The question here concerns In4Ni3Ag (Im-3m): what shear strain between [001] and [110] brings its mean nearest-neighbour distance to 2.7377 Å, give or take 0.0010 Å? Calculations with r2SCAN, carried out in VASP 6.6.1, provide the answer. A run is possible at each of 0, +0.75, +1.5 and +2.25 %, and these are the only settings we can use.

We begin at +1.5 %, where the calculation yields 2.7473 Å.

So far the value is above the target. To learn which way to go, we make a second run at +2.25 %, and it returns 2.7375 Å. The run at +2.25 % gives 2.7375 Å, which meets the target of 2.7377 Å. In total, two runs were needed.